## Target mean nearest-neighbour distance of YSc4N5 (I4/m): scan over thickness of a film with (110) faces

Calculations with PBEsol in Quantum ESPRESSO were used to find the thickness of a film with (110) faces giving YSc4N5 (I4/m) a mean nearest-neighbour distance of 2.12 Å, within 0.01 Å. Only the settings 5.1, 10.2, 15.3 and 20.4 Å were available for the runs.

The search began at 15.3 Å, which gave 2.15 Å.
The result exceeded the target, but a single run gave no direction. A second run at 10.2 Å gave 2.11 Å.
The result fell within the tolerance, and no further runs were needed.